The aim is to find the strain along [100] under uniaxial stress at which TaNbP4 (Cm) has a density of 6.934 g/cm³ to within 0.008 g/cm³, using PBEsol in GPAW. Calculations can only be run at the following settings: 0, +1.2, +2.4 and +3.6 %.

We started at +3.6 %, which gives 6.917 g/cm³.

Stretching a crystal usually lowers its density, as is well established. With the value too low, the search moves to +1.2 % and obtains 7.005 g/cm³.

Between +1.2 % and +3.6 % the target must be crossed, so +2.4 % comes next. It gives 6.959 g/cm³.

The search ends without a match. The results for +2.4 % and +3.6 %, which are neighbours, bracket 6.934 g/cm³, yet both fall outside the tolerance. +3.6 % comes closest with 6.917 g/cm³. Linear interpolation puts the target at about +3.1 %.